**Finding the share of In replaced by Al that gives GaIn2Sb3 (Cc) a chosen formation energy**

For GaIn2Sb3 (Cc), we look for the share of In replaced by Al that gives a formation energy of −0.142 eV/atom (within 0.002 eV/atom). Calculations with PBE in VASP will tell us. The available settings are 0, 25, 50, 75 and 100 %. No values in between can be computed here.

We begin with a run at 100 %. It returns −0.154 eV/atom.

We started at the extreme setting. The value was too low. So we can only move in one direction, and 50 % comes next. It gives −0.133 eV/atom.

A linear estimate from the last two runs puts the target near 71 %. We take the closest setting we have, 75 %. The result is −0.142 eV/atom.

That is within the tolerance, so the search ends.